Selecting from crystals that contain hafnium by formation energy

Which of 12 crystals that contain hafnium has a formation energy of -1.5220 eV/atom, within 0.0400 eV/atom? We answer this by calculating the formation energy with r2SCAN+D3(BJ) in GPAW, one candidate after the other.

For every candidate, the mean atomic mass is known beforehand and given below.

```
candidate,mean atomic mass (u)
HfTaSnTe6 (P3m1),138.19
HfTiSe3S (C2/m),82.56
ZrHfSe2S2 (Cm),81.96
ZrHfTaNbSe8 (Pm),97.94
Hf2CS2 (I4/mmm),86.62
HfSn2Se4S2 (Cm),88.43
ZrHf2Te2Se4 (C2/m),113.25
ZrHfBr8 (P2),90.89
ZrHfS4 (P-1),66.33
HfSnCl8 (P-1),58.08
HfSn2Se5S (Cm),93.65
ZrHf3Se8 (C2/m),104.87
```

Among crystals that contain hafnium, a higher mean atomic mass has mostly gone with a higher formation energy in earlier results, and the search uses this to choose the next candidate.

The search begins with HfSn2Se5S, whose formation energy is -0.8239 eV/atom.

The result is above the target. We move to a crystal with a lower mean atomic mass, HfSnCl8 at 58.08 u, and obtain -1.6616 eV/atom.

A straight line through the last two results puts the target at a mean atomic mass of about 64.01 u. Of the candidates left, ZrHfS4 comes nearest (66.33 u), and it gives -1.8976 eV/atom.

With ZrHfS4, the value moved away from the target instead of toward it. The mean atomic mass alone does not decide the outcome, and we continue. Since the value is too low, we pick HfTiSe3S, whose mean atomic mass is higher at 82.56 u. The calculation gives -1.5052 eV/atom.

Its result is within the tolerance, so the search stops here with this crystal as the answer.